Target: electron affinity of 3.77 eV (tolerance 0.08 eV). Candidates: 14 films that contain oxygen. Method: PBE, GPAW 26.7.0, one candidate per run. The calculations use structures previously relaxed with PBEsol.

The table lists the band gap of every candidate, taken from earlier calculations.

```
candidate,crystal structure,film,band gap (eV)
Sb2O3(001),Pccn,8.1 Å,2.059
AlGaO3(100),C2/m,17.7 Å,3.287
TaAlO4(010),Pbcn,16.9 Å,3.118
ZrO2(100),Pca2_1,5.3 Å,3.588
Au2O3(010),Fdd2,12.8 Å,0.251
SiGeO4(001),P2_1,21.1 Å,2.919
YGaO3(001),C2/m,12.0 Å,1.913
MgGeO3(001),C2/c,7.6 Å,1.971
HfO2(100),P4_2/nmc,5.3 Å,2.541
ZnWO4(001),–,"7 Å, O at the surface",2.204
SiGeN2O(010),Cc,8.5 Å,2.409
SnO2(110),I4_1/amd,5.7 Å,2.071
CdSO4(100),Pmn2_1,13.0 Å,2.919
ZrSiO4(110),I4_1/amd,9.4 Å,4.300
```

Among films that contain oxygen, a larger band gap has mostly gone with a smaller electron affinity in earlier results, and the search uses this.

Candidate 1: MgGeO3(001), result 4.59 eV.

Too high. Next candidate with a larger band gap: SiGeO4(001) (2.919 eV), result 5.15 eV.

The result for SiGeO4(001) moved away from the target, contrary to the rule of thumb. Band gap is therefore not the only factor. Since the value is above the target, ZrSiO4(110) is chosen for its larger band gap (4.300 eV). Result: 3.50 eV.

Too low. Next candidate with a smaller band gap: ZrO2(100) (3.588 eV), result 3.74 eV.

Search complete: this crystal meets 3.77 eV.